Finding the pressure that gives PbF2 (fluorite) a chosen Young's modulus

Task: find the pressure at which PbF2 (fluorite) has a Young's modulus of 47.8 GPa, give or take 0.9 GPa. Each run uses PBEsol in VASP. Calculations can be run at 5, 10, 15 and 20 GPa, and at no other setting.

Run one, at 10 GPa, returns 62.7 GPa. The value is above the target. To find out which way to move, we add a run at 15 GPa. This gives 56.4 GPa.

From the last two runs, a linear estimate gives roughly 21.8 GPa. The closest setting we can use is 20 GPa. There the value is 48.3 GPa. This is within the tolerance, so the search ends.